The aim was to find which of 14 crystals of space group P6_3/mmc had a band gap of 4.293 eV, within 0.100 eV. The band gap was calculated for one candidate at a time with HSEsol in VASP. The crystal structures had been relaxed with PBEsol before these calculations.

Each candidate's mean atomic mass was available in advance and is tabulated here.

```
candidate  mean atomic mass (u)
Na3Bi                      69.5
NbP                        61.9
Na3P                       25.0
LiAuSe                     94.3
CaAuAs                    104.0
NaAuSe                     99.6
GaInO3                     46.5
LiAuTe                    110.5
RbBiTe2                   137.4
C                          12.0
InAgO2                     63.7
KZnAs                      59.8
Sc2SO2                     30.8
LiAuS                      78.7
```

For crystals of space group P6_3/mmc, earlier results indicated that the band gap was mostly smaller when the mean atomic mass was higher. Candidates were picked on that basis.

The first candidate was KZnAs, with a calculated band gap of 1.151 eV. Too low. A lower mean atomic mass was sought, and C, at 12.0 u, gave 4.230 eV. This was the crystal sought, and the search for 4.293 eV ended after two runs.